### ZnIn4CdSe8 (C2) and the strain along [001] under uniaxial stress needed for a target transverse strain

To find where the transverse strain of ZnIn4CdSe8 (C2) comes to 0.233 %, within 0.020 %, we vary the strain along [001] under uniaxial stress and calculate each setting with r2SCAN in VASP. Only the settings -1, -0.5, +0.5 and +1 % are available for calculation.

A first calculation at +1 % yields -0.256 %.

The current value is too low. It is known that a crystal that is stretched in one direction usually shrinks across it, so the search shifts to -0.5 % and finds 0.120 %.

A linear estimate from the last two results points to about -0.95 %. We run the closest setting, -1 %, and get 0.237 %.

The value falls inside the tolerance around the target, which ends the search after three runs.